To identify which of 14 films that contain yttrium has an ionisation energy of 3.6 eV, within 0.1 eV, candidates are calculated singly with PBEsol in CP2K 2026.2. The table lists the band gap of the candidates, as obtained in earlier calculations.

| candidate | crystal structure | film | band gap (eV) |
|---|---|---|---|
| YSc2Cu3O6(11-20) | – | 10 Å, Y at the surface | 1.98 |
| YAl2N3(10-10) | P-3m1 | 13.4 Å | 0.17 |
| YScInN3(100) | C2/m | 9.8 Å | 0.86 |
| YCuSO(11-20) | R3m | 11.4 Å | 1.50 |
| Y2TeO2(100) | I4/mmm | 3.9 Å | 1.27 |
| LiYS2(11-20) | R-3m | 5.8 Å | 1.17 |
| RbYS2(11-20) | R-3m | 8.2 Å | 2.39 |
| Y2ScInN4(110) | P4mm | 11.9 Å | 0.91 |
| YSc4N5(100) | C2/m | 9.3 Å | 0.59 |
| Y2Sc4Ga3N9(10-10) | – | 8 Å, Y at the surface | 0.92 |
| YAsO4(110) | I4_1/amd | 10.0 Å | 3.19 |
| LaYS3(11-20) | P3m1 | 4.5 Å | 2.05 |
| Y2ScAlN4(010) | C2/m | 8.1 Å | 0.61 |
| LaYO3(11-20) | P3m1 | 5.7 Å | 2.62 |

The choice of candidates follows a trend seen in earlier results for films that contain yttrium, where a larger band gap mostly goes with a higher ionisation energy. The search starts with YCuSO(11-20), which gives 4.0 eV. This is above the target, so the next candidate has a smaller band gap: LiYS2(11-20), with a band gap of 1.17 eV. It gives 4.5 eV. With LiYS2(11-20), the result moved away from the target instead of toward it. The band gap evidently does not account for everything, and the search continues. With the result too high, the search turns to a smaller band gap. Y2ScAlN4(010), with 0.61 eV, gives 3.1 eV. From a straight line through the last two results, the target corresponds to a band gap of about 0.81 eV. The nearest candidate left is YScInN3(100), with 0.86 eV. It gives 3.4 eV. The linear estimate from the last two results is a band gap of about 1.03 eV. Y2Sc4Ga3N9(10-10), with 0.92 eV, is the nearest remaining candidate. Its result is 4.4 eV. Since the value exceeds the target, a crystal with a smaller band gap is chosen next. This is Y2ScInN4(110), at 0.91 eV, which gives 3.6 eV. The result agrees with the target of 3.6 eV within the tolerance. The search ends with this crystal.